The question is which biaxial strain in the (0001) plane brings the band gap of GaInO3 (R32) to 1.591 eV, within 0.009 eV. Calculations with PBE in Quantum ESPRESSO 7.5 answer it. The set of possible settings is limited to -2.25, -1.5, -0.75 and 0 %.

At 0 %, the first result is 1.408 eV. The first setting lay at the edge of the range. The resulting value was too low. The search could only continue in one direction. It continued with -0.75 %. The value there is 1.484 eV. The linear estimate from the last two runs is about -1.81 %. The closest setting on offer is -1.5 %. The result is 1.550 eV. A straight line through the last two runs reaches the target near -1.97 %. The nearest available setting is -2.25 %. It gives 1.597 eV. This is within the tolerance. The search ends.